Among 12 crystals that contain zinc, one with a volume per atom of 12.69 Å³, within 0.50 Å³, is sought. Calculations with PW91 in VASP are run one candidate at a time. The candidates and their known mean atomic masses are listed below.

| candidate | mean atomic mass (u) |
|---|---|
| ZnGeN2 (Pna2_1) | 41.51 |
| Hf2Ti2ZnAu (Cm) | 119.18 |
| Zn2SnO4 (spinel) | 44.78 |
| ZnGeN2 (Pmc2_1) | 41.51 |
| ZnSe (wurtzite) | 72.18 |
| ZnTe (wurtzite) | 96.49 |
| ZnO (zinc blende) | 40.69 |
| CdZnS2 (P-4m2) | 60.48 |
| ZnPt (P4/mmm) | 130.23 |
| MgZnO2 (P4/mmm) | 30.42 |
| HfZn2 (cubic Laves) | 103.08 |
| CaLiZn2 (F-43m) | 44.44 |

For crystals that contain zinc, earlier results link the mean atomic mass and the volume per atom. A higher mean atomic mass mostly means a larger volume per atom. The choice of candidates follows this rule.

Hf2Ti2ZnAu is the first candidate. It gives 18.47 Å³. The value exceeds the target. ZnTe, whose mean atomic mass is lower at 96.49 u, is calculated next. It gives 29.52 Å³. Against the rule of thumb, ZnTe gives a value further from the target. The mean atomic mass does not tell the whole story. We continue. Since the value is too high, we move to a lower mean atomic mass. The candidate is MgZnO2 (30.42 u), which gives 9.88 Å³. A linear estimate from the last two results gives a mean atomic mass of about 39.87 u. The closest remaining candidate is ZnO, at 40.69 u. It gives 12.34 Å³. This is the crystal we were looking for. No more candidates are needed.